The search looks among 11 films that contain lead for one with an ionisation energy of 4.898 eV, within 0.030 eV. Candidates are calculated one by one with HSE06 in VASP 6.6.1. Geometries were taken from a prior relaxation with PBEsol. The following values of band gap come from earlier calculations on the candidates.

<table>
<tr><th>candidate</th><th>crystal structure</th><th>film</th><th>band gap (eV)</th></tr>
<tr><td>Pb3Se2S(100)</td><td>Immm</td><td>8.5 Å</td><td>1.7</td></tr>
<tr><td>PbCl2(110)</td><td>fluorite</td><td>7.3 Å</td><td>4.1</td></tr>
<tr><td>CdPb3S4(11-20)</td><td>R-3m</td><td>8.2 Å</td><td>2.2</td></tr>
<tr><td>Pb2SeS(11-20)</td><td>P3m1</td><td>8.4 Å</td><td>1.3</td></tr>
<tr><td>Pb6SeS5(10-10)</td><td>P-3m1</td><td>7.3 Å</td><td>1.5</td></tr>
<tr><td>Pb3TeSeS(100)</td><td>I4mm</td><td>8.7 Å</td><td>1.2</td></tr>
<tr><td>Sr2PbSe3(001)</td><td>–</td><td>9 Å, Sr at the surface</td><td>1.8</td></tr>
<tr><td>Sn2PbSe2S(10-10)</td><td>P-3m1</td><td>3.6 Å</td><td>0.7</td></tr>
<tr><td>Pb2TeSe(11-20)</td><td>R-3m</td><td>4.4 Å</td><td>1.9</td></tr>
<tr><td>PbS(110)</td><td>rock salt</td><td>12.5 Å</td><td>1.6</td></tr>
<tr><td>SnPb2Se3(11-20)</td><td>P-3m1</td><td>8.5 Å</td><td>1.3</td></tr>
</table>

Earlier data on films that contain lead show that the ionisation energy is mostly higher where the band gap is larger. This holds for films that contain lead and directs the search.

For Pb3Se2S(100), the first candidate, the ionisation energy comes out as 4.962 eV.

With the value too high, the next candidate is PbS(110), with a smaller band gap (1.6 eV). It yields 4.897 eV.

The crystal matches the target of 4.898 eV. The search ends after two runs.